Which of these 10 crystals that contain indium has an elastic constant C12 of 81 GPa, within 4 GPa? The elastic constant C12 is calculated with PBE in VASP, one candidate at a time.

Here is the volume per atom for each candidate, taken from earlier calculations.

\begin{tabular}{lr}
\hline
candidate & volume per atom (Å³) \\
\hline
InFeO3 (cubic perovskite) & 10.9 \\
GaInN2 (P3m1) & 13.9 \\
InAs (Pa-3) & 27.0 \\
Li2LaIn (Heusler) & 22.6 \\
ScGaInN3 (P-3m1) & 11.4 \\
ScInPN (P3m1) & 19.8 \\
ScInCu2 (Heusler) & 16.6 \\
GaInO3 (P6\_3/mmc) & 12.0 \\
BeInP (P4/nmm) & 18.2 \\
Al2InP3 (P3m1) & 22.6 \\
\hline
\end{tabular}

Since earlier results for crystals that contain indium show a larger volume per atom mostly going with a lower elastic constant C12, the search follows that pattern when choosing candidates.

Starting with Al2InP3, we get 47 GPa. Since that is too low, we pick BeInP, whose volume per atom is smaller at 18.2 Å³. Its result is 7 GPa. The rule of thumb fails for BeInP, whose result is further from the target. So the volume per atom alone isn't enough, and the search continues. Since that is too low, we pick InFeO3, whose volume per atom is smaller at 10.9 Å³. Its result is 127 GPa. Drawing a straight line through the last two points, the target should sit near a volume per atom of 13.7 Å³. GaInN2 is nearest among those left, with 13.9 Å³, and comes out at 93 GPa. From the last two results, a straight line suggests a volume per atom of roughly 15.0 Å³. We try ScInCu2 (16.6 Å³), the nearest remaining, and get 81 GPa. That matches the target of 81 GPa, so the search ends here.